The question is which strain along [111] under uniaxial stress gives GaP (zinc blende) a mean nearest-neighbour distance of 2.3586 Å, with a tolerance of 0.0020 Å. Runs with PET-OMat-S in UPET 0.3.1 settle it. The setting must come from the list -2, -1, 0, +1 and +2 %, as these are the only values at which a run is possible.

At 0 %, the starting point, the calculation yields 2.3841 Å. The value so far is too high. Since stretching a crystal usually moves its atoms apart, the next run moves to -2 %, which gives 2.3576 Å. Here the result reaches the target of 2.3586 Å within the tolerance, and the search ends. Interpolating between the runs, we expect exactly 2.3586 Å at about -1.92 %.